Goal: a band gap of 0.601 eV for WMoTeSe3 (P3m1), within 0.009 eV, by adjusting the strain along [0001] under uniaxial stress. All runs use LDA in SIESTA. Before these calculations, I relaxed the crystal structures with PBE+D3(BJ). Calculations can be run at -2.4, -1.6, -0.8 and 0 %, but not at values in between or beyond these.

Starting at -2.4 %, I get 0.496 eV. Because the first run, at the end of the range, gave a value that was too low, I could only move in one direction. I chose -1.6 % and obtained 0.537 eV. From the last two runs, a linear estimate gives roughly -0.35 %. I use 0 %, as close as the settings allow, and get 0.624 eV. I choose -0.8 %, between -1.6 % and 0 %, because the target lies between their results. This gives 0.580 eV. The search ends without a match. The target of 0.601 eV lies between the results for -0.8 % and 0 %, two neighbouring settings, but neither result is within the tolerance. The closest is -0.8 %, with 0.580 eV. A straight line between the two results reaches the target at about -0.42 %.

I collect all of the runs in the following table, in the order in which they were made.

```json
[
  {"strain (%)": -2.4, "band gap (eV)": 0.496},
  {"strain (%)": -1.6, "band gap (eV)": 0.537},
  {"strain (%)": 0, "band gap (eV)": 0.624},
  {"strain (%)": -0.8, "band gap (eV)": 0.580}
]
```